This search looks for a crystal among 9 crystals of space group R-3c whose minimum direct gap comes to 3.001 eV, to within 0.100 eV. Each is calculated in turn with PBEsol in FLEUR. Structures were relaxed beforehand with r2SCAN.

Mean atomic mass, already available, per candidate:

| candidate | mean atomic mass (u) |
|---|---|
| Bi2O3 | 93 |
| LaAlO3 | 43 |
| AlBiO3 | 57 |
| InF3 | 43 |
| Ga2O3 | 37 |
| LaAlS3 | 52 |
| LiTaO3 | 47 |
| LaAlSe3 | 81 |
| La2O3 | 65 |

Guide for the selection: in earlier results for crystals of space group R-3c, mean atomic masses and minimum direct gaps mostly move in opposite directions.

Starting point LaAlS3, result 1.297 eV.

Result too low. Next candidate Ga2O3, mean atomic mass 37 u, lower than before. Result 2.958 eV.

The result is close enough to 3.001 eV, so this crystal is the one. Search finished.